To determine the pressure that gives Si4SnC5 (R3m) a maximum zone-centre phonon frequency without LO shift of 954 cm⁻¹ (within 3 cm⁻¹), I performed calculations with PBE in the unnamed plane-wave code. The available data are limited to the settings 0, 3, 6, 9 and 12 GPa.

A first calculation at 0 GPa yields 907 cm⁻¹. I began at one end of the range of settings, and the result there was too low. All remaining candidates lie on the opposite side, so the second run uses 6 GPa. It gives 939 cm⁻¹. On a linear estimate from the last two runs, the target lies at about 8.8 GPa. The next run was therefore at 9 GPa, which is as close as the settings allow, and it gives 954 cm⁻¹. The result falls within the tolerance, and three runs were enough to reach it.